**Selecting a candidate by band gap from crystals that contain selenium**

This memo reports a search among 11 crystals that contain selenium for one with a band gap of 2.24 eV, to within 0.10 eV. Candidates are calculated one after another with HSE06@PBE using GPAW. Before these calculations, all structures were relaxed using PBEsol. Each candidate's mean atomic mass is available beforehand, as listed here.

```
candidate            mean atomic mass (u)
Pb3Te2Se (Immm)                       159
Ge2SeSO6 (Pm)                          35
K3NaSe2O6 (P-3)                        33
GeSe2 (I-42d)                          77
ZnCd5Se6 (R3)                          92
Cd2SeS (R3m)                           84
LaBiSe2O (P4/nmm)                     104
Na4SrSe2I2 (P4/mmm)                    66
SnSe2 (Fd-3m)                          92
RbLiSe (P4/nmm)                        57
SrAg4Se2I2 (P4/mmm)                   103
```

Guided by earlier results for crystals that contain selenium, where a higher mean atomic mass mostly came with a smaller band gap, the search picks candidates accordingly.

1. A first calculation for Ge2SeSO6 returns 3.83 eV.
2. Too high. Moving to a higher mean atomic mass, the next candidate is GeSe2 (77 u), which gives 2.17 eV.

Since this crystal fits, the search stops after two runs.